# The lattice parameter a of ZrTiSe4 (single layer) as a function of share of Se replaced by Te

The aim of this series is to determine at which share of Se replaced by Te the lattice parameter a of ZrTiSe4 (single layer) reaches 3.88 Å, within 0.01 Å. Calculations with PBE in SIESTA are used to answer this. The available settings are limited to 0, 25, 50, 75 and 100 %, and calculations at intermediate values are not possible.

The initial run was made at 25 % and produced 3.74 Å. To determine the direction of change, given that the value is too low, a second run was made at 50 %. It produced 3.75 Å. The direction of the last step was correct, but its size was not sufficient. Proceeding further to 100 % gave 3.88 Å. This lies within the tolerance of the target, and the search is concluded after three runs.